This memo describes a search for the pressure at which KLiSe (P4/nmm) has a minimum direct gap of 2.82 eV, within 0.03 eV. Each run is a calculation with PBEsol in GPAW 26.7.0. The available settings are limited to 0, 1.5, 3 and 4.5 GPa, and no runs are possible between or beyond them.

The search begins at 4.5 GPa. The result is 3.19 eV. The starting setting sat at the edge of what is available, and the value it produced is too high. That leaves only settings on one side. Running 1.5 GPa next gives 2.83 eV. This meets the tolerance, and no further runs are needed.